**Finding a crystal with a set minimum direct gap among crystals of three elements**

Which of 17 crystals of three elements has a minimum direct gap of 3.658 eV, within 0.100 eV? The minimum direct gap is calculated with PBE in Quantum ESPRESSO 7.5, one candidate at a time.

Previously calculated formation energy per candidate:

```
candidate,formation energy (eV/atom)
Ga2InP3 (Imm2),-0.3533
CsTlI2 (P4/mmm),-1.1809
CsPbF3 (I4/mcm),-2.5288
K3TiF7 (P4/mbm),-3.1965
YAlO3 (Cm),-3.0824
Pb2Bi2O5 (P2_1/c),-1.0700
MgCdTe2 (Pmn2_1),-0.6603
Si3Ge2O10 (C2),-2.2889
HfSi5N8 (I-4),-0.9703
V3Bi3N8 (Pm),-0.0278
WSBr (F-43m),-0.6245
Zn3Te2Se (Imm2),-0.5275
LaY4N5 (R-3m),-1.6150
CaPdCl6 (R-3),-1.0917
Hf3TiO8 (P-43m),-3.3799
Li2ZrO3 (C2/c),-2.7486
Na3SI (Pm-3m),-1.1585
```

For crystals of three elements, a higher formation energy has mostly gone with a smaller minimum direct gap in earlier results. This guides the choice here.

Run 1: MgCdTe2, with a minimum direct gap of 1.343 eV. The value is too low, so the next pick has a lower formation energy. CsPbF3, with -2.5288 eV/atom, gives 3.137 eV. A straight line through the last two results puts the target at a formation energy of about -3.0714 eV/atom. Nearest of those left is YAlO3, at -3.0824 eV/atom, and it gives 3.606 eV. This crystal meets the target of 3.658 eV. Search ended after three runs.